# Target band gap among crystals that contain germanium

LDA calculations in SIESTA 5.4.2, one candidate at a time, seek a band gap of 4.9 eV (within 0.1 eV) among 13 crystals that contain germanium. Geometries come from a prior relaxation with PBEsol. Each candidate's mean atomic mass is known beforehand and listed below.

```
candidate    structure  mean atomic mass (u)
Ti3GeO8             Pm                  28.7
Si3GeO8          P-4m2                  23.7
Si2GeSn            R3m                  61.9
NiPdGe2         Pmn2_1                  77.6
Mg2SiGeO6           Cc                  24.5
FeGe            P6/mmm                  64.2
MgGeO3            C2/m                  29.0
Si3Ge2Sn          Imm2                  58.0
Co3Ni3Si2Ge         Pm                  53.5
SiGe5C6           P31m                  38.6
Ti3V3Si2Ge         P-6                  47.2
HfGeN2           P-6m2                  69.8
GeSeS               P1                  61.2
```

Among crystals that contain germanium, those with a higher mean atomic mass have mostly had a smaller band gap in earlier results, and the choice of candidates follows this.

Starting with Si3Ge2Sn gives 0.3 eV.

To bring the value up, Si3GeO8 with a lower mean atomic mass (23.7 u) is calculated next: 4.9 eV.

The result is within the tolerance, and this crystal is the one sought.